## Candidates for a target maximum zone-centre phonon frequency without LO shift among crystals of space group I-4m2

Target: a maximum zone-centre phonon frequency without LO shift of 240.10 cm⁻¹, within 20.00 cm⁻¹, among 9 crystals of space group I-4m2. Each candidate is calculated separately with PET-OMat-S in UPET. Table: bulk modulus of the candidates, from earlier calculations.

| candidate | bulk modulus (GPa) |
|---|---|
| Sc5Al2InN8 | 144.63 |
| Mg4CdO5 | 108.82 |
| GaIn2As3 | 51.54 |
| Al2InP2N | 91.56 |
| Ga2BAsP2 | 89.71 |
| GaIn2P3 | 62.87 |
| GaIn2Bi3 | 32.47 |
| CaCoNiAs2 | 82.83 |
| GaIn2Sb3 | 37.15 |

Among crystals of space group I-4m2, a higher bulk modulus mostly goes with a higher maximum zone-centre phonon frequency without LO shift, according to earlier results. The choice of the next candidate follows this trend.

First, Ga2BAsP2 is calculated, giving 621.96 cm⁻¹. The result is too high. GaIn2Bi3, with a lower bulk modulus of 32.47 GPa, follows and gives 161.11 cm⁻¹. A straight line through the last two results puts the target at a bulk modulus of about 42.28 GPa. Of the remaining candidates, GaIn2Sb3 comes nearest (37.15 GPa). It gives 189.93 cm⁻¹. The value is below the target. The next candidate, GaIn2As3, has a higher bulk modulus (51.54 GPa) and gives 228.95 cm⁻¹. This crystal satisfies the tolerance for the target value 240.10 cm⁻¹, which ends the search after four runs.